Target: a density of states near the Fermi level of 0.455 states/eV per atom for Nb3B2 (P4/mbm), within 0.020 states/eV per atom. The share of Nb replaced by Hf is varied. Runs use HISS in the unnamed code. Runs are available only at 0, 16.7, 50, 83.3 and 100 %.

The first run is at 100 %. It gives 0.662 states/eV per atom. Since the first value was too high and came from an end setting, the search can only move one way. It moves to 50 %, which gives 0.464 states/eV per atom. This is within the tolerance. The search ends.